# Finding the pressure that gives Ca3H2I4 (I4/mmm) a chosen lattice parameter a

The aim is to find the pressure at which the lattice parameter a of Ca3H2I4 (I4/mmm) reaches 8.891 Å, within 0.050 Å. Calculations with PET-MAD-S 1.6 in UPET answer this. Each calculation must use one of the settings 0, 1.5, 3 and 6 GPa. Settings outside this list are not available.

The first run, at 0 GPa, gives 9.028 Å.

It is known that pressure usually shortens the lattice parameters. With the current value too high, this fixes the side on which the next setting lies. The run at 3 GPa gave 8.564 Å.

A linear estimate from the last two results points to about 0.9 GPa. The run at 1.5 GPa, the closest available setting, gives 8.755 Å.

The target of 8.891 Å lies between the results for 0 GPa and 1.5 GPa. These two settings are neighbours among those available. Neither result lies within the tolerance. The closer of the two is 1.5 GPa, with 8.755 Å. A straight line between the two results reaches the target at about 0.8 GPa.

The table below lists every run described above, in the order in which it was made.

```
pressure (GPa)  a (Å)
0               9.028
3               8.564
1.5             8.755
```